The question is at which strain along [110] under uniaxial stress the volume per atom of CoPt3 (Cu3Au type) reaches 13.99 Å³, within 0.01 Å³. Calculations with PBEsol in VASP are used to answer it. It should be recorded that runs were possible at -1.5, -0.75, 0, +0.75 and +1.5 % and at no other settings.

Starting at 0 %, the calculation yielded 14.03 Å³. Given that stretching a crystal usually gives it more volume, a value that is too high indicates on which side the next setting should lie. Accordingly, -1.5 % was chosen and gave 13.94 Å³. According to a linear estimate based on the last two runs, the target lies at about -0.67 %. The nearest possible setting is -0.75 %, and it gave 13.99 Å³. The result agrees with the target of 13.99 Å³ within the tolerance, so no further runs are needed. The search took three runs.